**TaNbCN (P3m1): finding the pressure that gives a chosen Fermi velocity**

At which pressure does the Fermi velocity of TaNbCN (P3m1) come to 4.709 ×10⁵ m/s, within 0.006 ×10⁵ m/s? I answered this with SCAN calculations in VASP 6.6.1. Runs can be done at 0, 2.5, 5 and 7.5 GPa and at no other setting.

I started at 2.5 GPa, which gave 4.668 ×10⁵ m/s. The value is too low, and one run alone does not show the direction. A second run at 5 GPa gave 4.708 ×10⁵ m/s. Since this lies within the tolerance, no further runs were needed. The search took two runs in total.